Using vdW-DF-C09 in SIESTA, we search for the shear strain between [001] and [110] at which the mean nearest-neighbour distance of SrTiO3 (cubic perovskite) equals 2.1025 Å within 0.0004 Å. In this exercise, calculations are limited to 0, +1.5, +3 and +4.5 %.

The calculation at 0 % comes out at 2.1110 Å. Our first run sat at the end of the range of settings, and its value came out too high. Only settings on one side remain, so we try +1.5 % next, which gives 2.1082 Å. From a straight line through the last two points, the target should lie near +4.6 %. The closest setting we can use is +4.5 %, and there the result is 2.1026 Å. That meets the target of 2.1025 Å within the tolerance, and the search ends.

The table below lists all the runs described above, in the order in which they were made.

```
strain (%)  mean nearest-neighbour distance (Å)
0                                        2.1110
1.5                                      2.1082
4.5                                      2.1026
```